The aim is to find the thickness of a film with (11-20) faces at which MgZn2HgS4 (P3m1) has a minimum direct gap of 2.242 eV, within 0.030 eV. The runs were made with PBEsol in GPAW. For this question the available settings are 3.9, 5.9, 7.8 and 9.8 Å. No other values can be computed.

A first run is made at 7.8 Å. It gives 2.012 eV. With the result too low and only one point so far, a second run at 3.9 Å is needed. It yields 2.449 eV. With the target between the results at 3.9 Å and 7.8 Å, the next setting is 5.9 Å, inside that range. The result is 2.233 eV. This is within the tolerance of the target, so the search ends after three runs.